Searching single layers for a given electron affinity

Target: an electron affinity of 5.07 eV, within 0.05 eV. Candidates: 8 single layers. Each is calculated in turn with SCAN in VASP. All geometries come from an earlier relaxation with LDA.

Each candidate's band gap is already known from earlier calculations, as listed below.

```
candidate   band gap (eV)
W2SeS3               2.00
Zr2PtSnSe8           0.61
CrSnTe3              0.18
W3MoSe2S6            1.94
BiSbSe3              0.78
WMoSe3S              1.83
BiSbTe3              0.86
WMoTe4               1.32
```

Earlier results for single layers suggest that a larger band gap usually comes with a smaller electron affinity. The search uses this.

Starting with BiSbSe3 gives 4.88 eV. Below the target. Zr2PtSnSe8 has a smaller band gap, 0.61 eV, and gives 5.08 eV. A match. Search finished after two runs.